## Selecting a crystal by band gap among crystals that contain tin

Target: a band gap of 2.57 eV within 0.10 eV. Candidates: 11 crystals that contain tin. Calculations: LDA, GPAW 26.7.0, one at a time. Structures: relaxed with PBE before these calculations. The mean atomic mass of each candidate is already known:

```
candidate      structure  mean atomic mass (u)
Ba2TiSnSe6          Pmm2                 91.51
Mo6SnAs             Pm-3                 96.17
CaZr2SnO6         P4/mmm                 43.72
SnSiO4                P2                 35.13
Cs2SnPbBr3Cl3         Pm                 93.78
SiSn3O8             Cmmm                 42.68
CdSnSeS           P4/mmm                 85.54
TiSnO4              Pnc2                 38.43
SiSnC2             P-4m2                 42.70
Si6Ge9Sn            P3m1                 58.81
NiCuPdSn           F-43m                 86.84
```

Among crystals that contain tin, a higher mean atomic mass has mostly gone with a smaller band gap in earlier results. The choice of candidate follows this trend.

The first candidate is Cs2SnPbBr3Cl3. Its band gap: 1.28 eV.

The result falls short of the target. Next: Si6Ge9Sn, whose mean atomic mass is lower (58.81 u). Result: 0.00 eV.

Result for Si6Ge9Sn: further from the target, against expectation from mean atomic mass. The search continues nonetheless. Since the last result is too low, the next candidate has a lower mean atomic mass: SnSiO4, at 35.13 u, giving 2.50 eV.

The target is 2.57 eV, and this crystal meets it. Total: three runs.